Using PBEsol in ABINIT, I look for the thickness of a film with (10-10) faces at which TiSiC2 (P6_3mc) reaches a surface energy of 2.031 J/m², within 0.007 J/m². The settings I can compute are limited to 5.6, 8.4, 11.2 and 14 Å.

At 14 Å, the result is 2.071 J/m². My first run used the setting at one end of the range, and its result came out too high. That leaves only settings on one side, so I ran 8.4 Å next, which gives 2.033 J/m². With 2.033 J/m² at 8.4 Å, the target of 2.031 J/m² is met, using two runs in all.